This entry searches 11 crystals that contain nitrogen for a minimum direct gap of 2.39 eV, within 0.09 eV. Each candidate is calculated in turn with r2SCANh in VASP 6.6.1. r2SCAN was used for the preceding structure relaxation.

The table below gives the known mean atomic mass of every candidate.

```
candidate	mean atomic mass (u)
GaAlN2 (I-42d)	31.2
Ga3In2As4N (R3m)	75.3
Y2Al3B3N8 (Pm)	25.2
AlGa4InN6 (P3m1)	42.1
GaN (wurtzite)	41.9
ScIn2N3 (Immm)	52.8
Sc2Ga3InN6 (P-3m1)	41.5
ScAl2N3 (Immm)	23.5
ScAlN2 (P4/mmm)	25.0
ScGa2N3 (Immm)	37.7
Si3N4 (P6_3/m)	20.0
```

Within crystals that contain nitrogen, the minimum direct gap is mostly smaller where the mean atomic mass is higher. Earlier results show this trend. It guides which candidate comes next. Starting with Sc2Ga3InN6 gives 2.93 eV. This is too high. A crystal with a higher mean atomic mass is next: ScIn2N3, with 52.8 u. It gives 2.38 eV. That is close enough to 2.39 eV. This crystal is the one looked for.